Here it is shown how the strain along [001] under uniaxial stress can be found at which the uniaxial stress of ZnSe (zinc blende) equals -1.4 GPa to within 0.2 GPa. Each run is a calculation with r2SCAN+D3(BJ)-ATM in the unnamed code. Calculations can be run only at the following settings: -3, -1.5, +1.5 and +3 %.

To begin with, a calculation is made at -1.5 %. It gives -0.7 GPa. So far the result is too high. It is known that more stretching needs more tensile stress. Accordingly, -3 % is tried next, and -1.4 GPa is obtained. The target is therefore met within the tolerance, and the search ends here after two runs.